Crystals that contain palladium: screening for a target density

Of 11 crystals that contain palladium, the one whose density equals 11.8 g/cm³ to within 0.2 g/cm³ is to be identified. Calculations are done singly, with MACE-MPA-0 using MACE 0.3.16. As a guide, the mean atomic mass of each candidate is tabulated below.

```
candidate,mean atomic mass (u)
Ni2PdPt (R3m),104.72
Au3Pd3Sn2 (R-3m),143.45
CoNi2Pd4Pt (R3m),99.63
Fe3Ni2Pd4Si3 (P-3m1),66.24
Ti4Ni2PdPtSi4 (Pm),60.22
Co3Ni2Pd (P3m1),66.77
Pd3PtSi4 (Amm2),78.34
InPd2Sb (Pmma),112.36
Pd4Mo (I4/m),104.33
Sr2ZnPd2 (C2/c),90.69
Ni2Pd2Rh3 (R3m),91.28
```

Previous results for crystals that contain palladium point to a common tendency, namely that a higher mean atomic mass mostly accompanies a higher density. This informs the choice. First, Ni2Pd2Rh3 was calculated, giving 11.0 g/cm³. Too low. Following the rule of thumb, CoNi2Pd4Pt was chosen next for its higher mean atomic mass of 99.63 u, and it gave 11.8 g/cm³. The result matches the target of 11.8 g/cm³, so this is the crystal that was looked for. The search took two runs.